The aim is the thickness of a film with (11-20) faces that brings the ionisation energy of Hg2TeSe (R3m) to 5.579 eV within 0.001 eV. The calculations use HSEsol in VASP 6.6.1. The calculations start from structures previously relaxed with PBEsol. Calculations are available only at 4.5, 6.7, 9 and 11.2 Å.

We begin at 11.2 Å, which gives 5.535 eV. Because the first run, at the end of the range, produced a value below the target, the search continued on the only side left. The run at 6.7 Å gave 5.581 eV.

The runs at 6.7 Å and 11.2 Å enclose the target. We therefore choose 9 Å, between them, which gives 5.579 eV. This value falls within the tolerance, and no further runs are needed.